# Setting the share of Cl replaced by I to hit a target lattice parameter a for CsCl (CsCl type)

I looked for the share of Cl replaced by I at which CsCl (CsCl type) has a lattice parameter a of 4.17 Å, within 0.03 Å. The runs used PBE in SIESTA 5.4.2. We can only run it at 0, 25, 50, 75 and 100 %.

At 75 %, the result was 4.48 Å.
That is too high. One run doesn't tell which way to go, so I ran a second one at 100 %. It gave 4.57 Å.
Wrong direction. I went to the other side, to 25 %, and got 4.26 Å.
A straight line through the last two runs reaches the target at about 3 %. The nearest available setting is 0 %. It gave 4.12 Å.
I could not reach 4.17 Å. The neighbouring settings 0 % and 25 % bracket it, but both results are outside the tolerance. 0 % is closest, with 4.12 Å. A straight line between them crosses the target near 9 %.